# Matching a desired transverse speed of sound within crystals that contain fluorine

A crystal with a transverse speed of sound of 2.6 km/s, within 0.1 km/s, is sought among 11 crystals that contain fluorine. One candidate at a time is calculated with PET-OMat-S in UPET.

The candidates and their known mean atomic masses are listed below.

<table>
<tr><th>candidate</th><th>mean atomic mass (u)</th></tr>
<tr><td>Cs2TlNiF6 (Fm-3m)</td><td>64.29</td></tr>
<tr><td>Cs2ZrFe3F12 (R-3m)</td><td>41.81</td></tr>
<tr><td>KCaF3 (cubic perovskite)</td><td>27.23</td></tr>
<tr><td>K2PtF4 (Fmmm)</td><td>49.90</td></tr>
<tr><td>KF (rock salt)</td><td>29.05</td></tr>
<tr><td>Ag2F (CdI2 type)</td><td>78.25</td></tr>
<tr><td>KPdF3 (cubic perovskite)</td><td>40.50</td></tr>
<tr><td>ZnCdF4 (I4_1/a)</td><td>42.30</td></tr>
<tr><td>BaClF (P4/nmm)</td><td>63.93</td></tr>
<tr><td>K3SF (Pm-3m)</td><td>33.67</td></tr>
<tr><td>CoNiF4 (Cmmm)</td><td>32.27</td></tr>
</table>

We rely on a trend found in earlier results for crystals that contain fluorine. A higher mean atomic mass there mostly comes with a lower transverse speed of sound. This trend informs which candidate to try. The first calculation, for KPdF3, gives 2.3 km/s. This result is too low, so the next candidate should have a lower mean atomic mass. It is CoNiF4, with a mean atomic mass of 32.27 u, and gives 3.0 km/s. The last two results, joined by a straight line, point to a mean atomic mass of about 36.97 u. K3SF is nearest among those left (33.67 u) and gives 2.6 km/s. This crystal meets the target within the tolerance. The search is complete.